## Reaching a chosen density in CsCdCl3 (cubic perovskite) by adjusting biaxial strain in the (001) plane

We want to find the biaxial strain in the (001) plane at which CsCdCl3 (cubic perovskite) attains a density of 4.24 g/cm³, to within 0.02 g/cm³. This is done with a series of calculations using r2SCAN+D3(BJ) in VASP. A run is possible at each of -3, -1.5, 0, +1.5 and +3 %, and these are the only settings we can use.

The search opens with a run at 0 %, and the result is 4.08 g/cm³. The result up to this point is too low. It is known that stretching a crystal usually lowers its density, so the setting has to be shifted accordingly, and with −1.5 % the calculation gives 4.16 g/cm³.

Drawing a straight line through the two latest results, we expect the target near −3.0 %. We therefore run at −3 %, the closest setting available, and obtain 4.25 g/cm³. That is within the tolerance around the target of 4.24 g/cm³, which brings the search to an end.